I want the biaxial strain in the (10-10) plane at which Ta2NbN3 (P-6) has a volume per atom of 11.2 Å³, to within 0.1 Å³. To find it, I run PBE calculations in CP2K. The settings available to me are -2, -1, 0, +1 and +2 %, and nothing in between.

Starting at 0 %, I get 11.5 Å³. The result is too high. I know that stretching a crystal usually gives it more volume, so the next setting is −1 %. It gives 11.4 Å³. The straight line through the last two runs crosses the target at about −3.0 %. I therefore calculate at −2 %, the nearest setting, which yields 11.2 Å³. That is close enough to the target of 11.2 Å³, and I stop.